Fe2CoNi (Cm): mean nearest-neighbour distance controlled by pressure

A series of SevenNet-0 calculations with SevenNet was used to identify the pressure at which the mean nearest-neighbour distance of Fe2CoNi (Cm) comes to 2.36 Å, within 0.01 Å. Calculations are available only at the following settings: 0, 2.5, 5 and 10 GPa.

At 5 GPa, the calculation gives 2.39 Å.

It is known that pressure usually brings the atoms closer together. As the value so far was too high, the search moved to 10 GPa, where the result was 2.36 Å. The result is within the tolerance, so no further runs were required.